The task is to find the thickness of a film with (0001) faces that brings the density of states near the Fermi level of In3Ni2 (P-3m1) to 0.62 states/eV per atom, within 0.01 states/eV per atom. Each run uses PBEsol in VASP. Runs are possible at 5.3, 10.6, 15.9 and 21.1 Å only.

The search begins at 15.9 Å, which yields 0.36 states/eV per atom.

The result lies below the target. A second run at 21.1 Å shows the direction and gives 0.33 states/eV per atom.

The step went the wrong way, so the run at 10.6 Å, on the other side, follows and gives 0.47 states/eV per atom.

The last step moved the right way but not far enough, so the next run goes further, to 5.3 Å. It gives 0.62 states/eV per atom.

This result is close enough to 0.62 states/eV per atom, and the search ends after four runs.